At which pressure does the minimum direct gap of GaB3P2N2 (Pmm2) reach 1.521 eV, within 0.030 eV? We answer this with calculations using GLLB-SC in GPAW 26.7.0. Structure relaxation was done separately, with rVV10. Only a fixed set of settings is available. These are 0, 2, 4 and 8 GPa.

The first run is at 4 GPa. It gives 1.876 eV. The value is too high. To find the direction, we try 2 GPa. This gives 2.081 eV. The last two runs give a linear estimate of about 7.5 GPa. The nearest available setting is 8 GPa. There we get 1.542 eV. The tolerance is met. The search took three runs in total.